Searching crystals that contain arsenic for a given effective electron mass

The goal is to find, among 12 crystals that contain arsenic, a crystal whose effective electron mass is 1.235 mₑ to within 0.050 mₑ. The effective electron mass was computed with rVV10 in the unnamed code, candidate by candidate. For each candidate, the band gap is already available from earlier calculations:

```
candidate         structure  band gap (eV)
BiSb2AsS6                Cm           0.63
CdAsSe3                 R-3           0.48
MgAsSe3                 R-3           1.09
ZnAl2SiAs4            I-42m           1.04
AlB2AsN2                 Cm           1.16
SbAsS3                 C2/m           0.62
AsPN2F4                  Cm           3.48
Mg2AsPSe6                R3           1.34
PbAs2Te2O2             R-3m           0.50
Al2B2AsN3              Pmm2           1.10
SnAs2H22C16Br6F2        P-1           1.57
GaAsP2S6                 R3           0.93
```

What helps here is that, in earlier results for crystals that contain arsenic, a larger band gap has mostly come with a larger effective electron mass. So the band gap can guide which one to check.

First up: SnAs2H22C16Br6F2, with an effective electron mass of 1.595 mₑ. Too high. Moving to a smaller band gap, the next candidate is GaAsP2S6 (0.93 eV), which gives 1.255 mₑ. This crystal fits 1.235 mₑ, which means the search is over after two runs.